For Ti3NiS6 (R-3), the biaxial strain in the (0001) plane is sought at which the mean nearest-neighbour distance comes to 2.3852 Å within 0.0010 Å. The runs use PET-MAD-S 1.6 in UPET 0.3.1. Calculations are available only at the following settings: -0.8, 0, +0.8 and +1.6 %.

A first run is made at 0 %. It gives 2.3887 Å. Because stretching a crystal usually moves its atoms apart and the value so far is too high, -0.8 % is the setting to try next. It gives 2.3812 Å. Between the adjacent settings -0.8 % and 0 % the result passes through 2.3852 Å, but neither setting gives a value within the tolerance. The best available choice is 0 %, at 2.3887 Å. The target would be reached at about -0.37 % on a straight line between the two results.